**Biaxial strain in the (0001) plane and the density of InCo3PbS2 (R-3m)**

Calculations with PET-OMat-S in UPET 0.3.1 are used to identify the biaxial strain in the (0001) plane that brings the density of InCo3PbS2 (R-3m) to 8.64 g/cm³, within 0.03 g/cm³. Only the settings -4.5, -3, -1.5 and 0 % are accessible to calculation.

The first run, at 0 %, gives 8.11 g/cm³. The result so far is too low. The relation that stretching a crystal usually lowers its density determines the side on which the search continues, and the calculation at -1.5 % yields 8.29 g/cm³. Drawing a straight line through the two most recent runs gives an estimate of about -4.4 %. Of the available settings, -4.5 % lies nearest, and the run there gives 8.65 g/cm³. The result is therefore close enough to the target of 8.64 g/cm³, and the search ends after three runs.

The table that follows lists each run in the order in which it was made.

| strain (%) | density (g/cm³) |
|---|---|
| 0 | 8.11 |
| -1.5 | 8.29 |
| -4.5 | 8.65 |